### Finding the biaxial strain in the (001) plane that gives Zr3N2O3 (Cmc2_1) a chosen mean nearest-neighbour distance

Calculations with PET-OMAD-S+D3(BJ) in UPET are used to answer one question: at which biaxial strain in the (001) plane does Zr3N2O3 (Cmc2_1) reach a mean nearest-neighbour distance of 2.040 Å, within 0.001 Å? Not every setting can be computed. The runs are limited to -2.25, -1.5, -0.75 and 0 %.

The first run, at 0 %, gives 2.059 Å. Here the result is too high. Since stretching a crystal usually moves its atoms apart, we can tell where to look rather than guess. The next run uses −0.75 %, and it yields 2.049 Å. Drawing a straight line through the last two results, we expect the target near −1.42 %. We run at −1.5 %, the closest setting available, and obtain 2.040 Å. That is close enough to 2.040 Å, and we can stop here.